### Finding the biaxial strain in its plane that sets the mean nearest-neighbour distance of ZrHfSnS6 (single layer)

For ZrHfSnS6 (single layer), we search for the biaxial strain in its plane that gives a mean nearest-neighbour distance of 2.5598 Å within 0.0010 Å. The runs use PBE in CP2K 2026.2. Calculations are available only at -1.2, 0, +1.2 and +2.4 %.

At +1.2 %, the result is 2.5790 Å. The current result is too high. It is known that stretching a crystal usually moves its atoms apart. The search therefore moves to 0 %, which gives 2.5694 Å.

The last two runs suggest, by a straight line, about −1.2 %. The closest setting we can use is −1.2 %. It yields 2.5598 Å. The target is reached within the tolerance. In total, three runs were made.